Finding the share of Pd replaced by Ni that gives Pd2B (Pnnm) a chosen density

For Pd2B (Pnnm), the question is which share of Pd replaced by Ni gives a density of 7.58 g/cm³ within 0.10 g/cm³. It is answered with r2SCAN calculations, run in VASP 6.6.1. For this question the available settings are 0, 12.5, 62.5, 75 and 100 %. No other values can be computed.

A first run is made at 0 %. It gives 9.72 g/cm³. The first run used a setting at one end of the available range, and its result was too high. Only settings on one side of it remain, so the next run uses 62.5 %, which gives 8.64 g/cm³. The last step went the right way but not far enough, so the next run is at 75 %, further on. It gives 8.34 g/cm³. Moving on in the same direction, the next run at 100 % gives 7.62 g/cm³. The result lies within the tolerance, and the search stops here.